## Search for the strain along [001] under uniaxial stress that yields a target band gap in MgSiO3 (C2/c)

A target band gap of 4.497 eV for MgSiO3 (C2/c), within 0.005 eV, is approached by varying the strain along [001] under uniaxial stress, with each run computed using PBE in GPAW. Runs could be performed at -2, -1, 0, +1 and +2 % only.

A value of 4.567 eV results from the initial calculation at -2 %. The value from the first run at an extreme setting was found to be too high, which left settings on one side only. 0 % was taken next and gave 4.523 eV. From a straight line through the two most recent results, the target is expected at about +1.2 %. At +1 %, the nearest available setting, 4.494 eV is obtained. The tolerance is therefore satisfied, and the search was completed after three runs.